The question is at which pressure the mean nearest-neighbour distance of Cd3HgTe4 (P-43m) reaches 2.81 Å, within 0.01 Å. I answered it with PET-OMAD-S calculations in UPET 0.3.1. For this one, runs can be done at 0, 2, 4 and 8 GPa and nowhere in between.

At 8 GPa the result is 2.69 Å. At this point the result is too low. The physics helps here: pressure usually brings the atoms closer together. So 4 GPa is the sensible next step, and it returns 2.74 Å. Drawing a straight line through the last two points puts the target near -1.6 GPa. The closest setting I can use is 0 GPa, and it gives 2.81 Å. The result is within the tolerance around the target, which ends the search after three runs.